The mean nearest-neighbour distance of Ge2Sb2Se5 (Cm) as a function of the biaxial strain in the (010) plane

To find the biaxial strain in the (010) plane for which the mean nearest-neighbour distance of Ge2Sb2Se5 (Cm) equals 2.6213 Å within 0.0004 Å, we run a series of r2SCAN calculations in VASP. The calculations are limited to a fixed set of settings, namely -0.8, 0, +0.8 and +1.6 %.

The first run, at 0 %, gives 2.6154 Å. It is well established that stretching a crystal usually moves its atoms apart. With the current value too low, the sensible next choice is +1.6 %, and it yields 2.6212 Å. With the result inside the tolerance around the target of 2.6213 Å, the search is complete.